Target band gap among crystals of space group P4/mmm that contain oxygen

The question here is which of the 15 crystals of space group P4/mmm that contain oxygen comes to a band gap of 2.29 eV, to within 0.20 eV. Calculations are done one candidate at a time, with LAK in VASP. For each candidate, the formation energy is already known from earlier calculations and is given here.

<table>
<tr><th>candidate</th><th>formation energy (eV/atom)</th></tr>
<tr><td>Ca2Ti2O5</td><td>-3.1723</td></tr>
<tr><td>BaCaZr2O6</td><td>-3.5592</td></tr>
<tr><td>NaLaZr2O6</td><td>-3.5132</td></tr>
<tr><td>Sr2ZrHfO6</td><td>-3.6754</td></tr>
<tr><td>SrTi2PbO6</td><td>-3.0806</td></tr>
<tr><td>TaAlPb2O6</td><td>-2.5509</td></tr>
<tr><td>NaLaTi2O6</td><td>-3.4128</td></tr>
<tr><td>BaCaHf2O6</td><td>-3.6738</td></tr>
<tr><td>TiPbSO2</td><td>-2.0049</td></tr>
<tr><td>SnPbSO2</td><td>-1.1556</td></tr>
<tr><td>LaAl2BiO6</td><td>-2.9512</td></tr>
<tr><td>NaLaHf2O6</td><td>-3.6340</td></tr>
<tr><td>La2AlBiO6</td><td>-2.6157</td></tr>
<tr><td>HfWO4</td><td>-2.6959</td></tr>
<tr><td>Ba2LaTaO6</td><td>-3.1934</td></tr>
</table>

For crystals of space group P4/mmm that contain oxygen, earlier results link a higher formation energy to a smaller band gap in most cases, so candidates were chosen with this in mind.

A first calculation for BaCaZr2O6 returns 3.90 eV. To bring the value down, a candidate with a higher formation energy is needed. LaAl2BiO6, whose formation energy is -2.9512 eV/atom, gives 3.56 eV. With the result too high, the next choice is TaAlPb2O6, which has a higher formation energy (-2.5509 eV/atom). The calculation gives 2.16 eV. This crystal is therefore the one sought, and the search ends here.